### Search among films that contain indium for a target ionisation energy

The aim was to find, among 10 films that contain indium, one whose ionisation energy is 7.5 eV to within 0.1 eV. I used HSE06@PBE in GPAW and calculated one candidate at a time. For the structures I relied on a prior relaxation with LDA. Values of the band gap from earlier calculations are available for all candidates. They are listed here.

```
candidate             crystal structure                   film  band gap (eV)
GaIn2P3(100)                       Imm2                  6.0 Å          1.140
AgInTe2(110)                      I-42d                  4.5 Å          2.286
AlGaInAs3(11-20)                   P3m1                  6.1 Å          0.873
InAlSb2(11-20)                      R3m                 11.1 Å          1.028
In2Si2O7(110)                      C2/m                 15.4 Å          4.421
InP(10-10)                     wurtzite                 10.7 Å          1.806
Ga2InAs3(100)                      Imm2                  6.1 Å          0.799
GaInO3(0001)                        R-3                  9.3 Å          3.590
Al2In2As3P(010)                      Cm                  4.1 Å          2.443
Al2Ga2In2As5N(11-20)                  –  8 Å, N at the surface          1.551
```

Among films that contain indium, earlier results show that those with a larger band gap mostly have a higher ionisation energy. I used this to guide the choice.

A first run for Al2Ga2In2As5N(11-20) gives 5.4 eV. Too low, so I looked for a larger band gap and took GaInO3(0001) (3.590 eV). The result is 7.5 eV. So this is the crystal that the search was meant to find, reached after two runs.